**Tuning the density of ZnS (P6_3mc) through the biaxial strain in the (0001) plane**

The aim of this part of the work was to locate the biaxial strain in the (0001) plane for which the density of ZnS (P6_3mc) equals 3.90 g/cm³ within a tolerance of 0.01 g/cm³. The calculations were carried out with PBE in Quantum ESPRESSO. Since runs are possible only at -1.6, -0.8, 0, +0.8 and +1.6 %, the answer is restricted to these values.

We began at 0 %, where the calculation yields 3.99 g/cm³.

It is known that stretching a crystal usually lowers its density. As the current result was too high, this pointed to +0.8 % as the next setting, and the run there gave 3.95 g/cm³.

Drawing a straight line through the last two points suggests that the target is reached at roughly +1.80 %. At the nearest available setting, +1.6 %, the calculation yields 3.90 g/cm³.

This value lies within the tolerance, so the search was complete after three runs.